# Search for a target density among crystals that contain rubidium

Among 12 crystals that contain rubidium, one with a density of 2.1 g/cm³, to within 0.1 g/cm³, is sought. Each candidate is calculated in turn with PBEsol in VASP. Known values of the mean atomic mass for all candidates are given below.

\begin{tabular}{lrr}
\hline
candidate & structure & mean atomic mass (u) \\
\hline
Rb2SnI3Br3 & Fmm2 & 101 \\
RbSn2As3O12 & R-3 & 41 \\
Rb2PtI6 & Fm-3m & 125 \\
Rb3KI4 & Pm-3m & 100 \\
Rb2PtTe2 & Immm & 124 \\
RbKAl2H8 & Cmmm & 16 \\
CsRbGe2I6 & Pm & 113 \\
CsRb6Na5O12 & Pmm2 & 40 \\
RbLiTa2O6 & R32 & 55 \\
Rb3Ca2Cl7 & I4/mmm & 49 \\
RbTlO & P4/nmm & 102 \\
RbBaInP2 & P-4m2 & 80 \\
\hline
\end{tabular}

Earlier data on crystals that contain rubidium show that the density is mostly higher where the mean atomic mass is higher. This holds for crystals that contain rubidium and directs the search. The search starts with CsRbGe2I6, which gives 4.5 g/cm³. This is too high, so a crystal with a lower mean atomic mass is next: RbLiTa2O6, at 55 u. It gives 7.4 g/cm³. Contrary to the rule, RbLiTa2O6 leads away from the target. The mean atomic mass alone does not decide the outcome, and the search continues. Since the value is above the target, RbKAl2H8 is chosen for its lower mean atomic mass of 16 u. Its result is 2.2 g/cm³. The search ends with this crystal, which meets the target of 2.1 g/cm³ after three runs.